**Search among crystals that contain sulfur for a given minimum direct gap**

A minimum direct gap of 0.839 eV, with a tolerance of 0.070 eV, is to be found among 14 crystals that contain sulfur. Each candidate is calculated separately with PBE in VASP 6.6.1. From earlier calculations, formation energy is available for every candidate and is given in the table below.

```
candidate,formation energy (eV/atom)
Ba3Se2S (P-6m2),-2.0011
Rb4SeS4 (P-43m),-0.6734
GaCuSeS (Cc),-0.5248
Na2Ta2S3O3 (R3),-1.6347
ZnCd2Se2S (Imm2),-0.6460
Zn4S3O (P-43m),-0.8935
Mg6ZnS7 (R-3m),-1.2936
AlGaAg2S4 (I-4),-0.6352
ZnHgS2 (P3m1),-0.4221
MgZn2Cd2S5 (C2/m),-0.6544
Ba2H3S6N (P-62m),-0.6302
Zn3CdTe3S (Pmm2),-0.4873
Mg2Hg3Te4S (Cm),-0.4688
Ge5Te4S (Cm),-0.1048
```

Earlier results for crystals that contain sulfur indicate that those with a higher formation energy mostly have a smaller minimum direct gap, and the choice was guided by this. For Mg2Hg3Te4S, taken as the first candidate, 0.229 eV is obtained. As the result is below the target, Zn4S3O was chosen next for its lower formation energy (−0.8935 eV/atom). This gives 1.059 eV. Taking the last two results as a straight line, the target corresponds to a formation energy of roughly −0.7809 eV/atom. Rb4SeS4 (−0.6734 eV/atom) is the nearest remaining candidate, and 1.469 eV is obtained for it. For Rb4SeS4, the result went the wrong way despite its formation energy. Other factors besides formation energy clearly play a part, so further candidates are calculated. To bring the result down, Zn3CdTe3S was tried, having a higher formation energy of −0.4873 eV/atom. It gives 0.551 eV. The linear estimate based on the last two points gives a formation energy of about −0.5457 eV/atom. Among the candidates not yet calculated, GaCuSeS is closest at −0.5248 eV/atom. It gives 0.353 eV. With GaCuSeS, the value moved away from the target, which the rule of thumb did not predict. Formation energy therefore does not account for everything, and more candidates are tried. To bring the result up, MgZn2Cd2S5 was tried, having a lower formation energy of −0.6544 eV/atom. It gives 0.773 eV. The result lies within tolerance, so this is the crystal being searched for.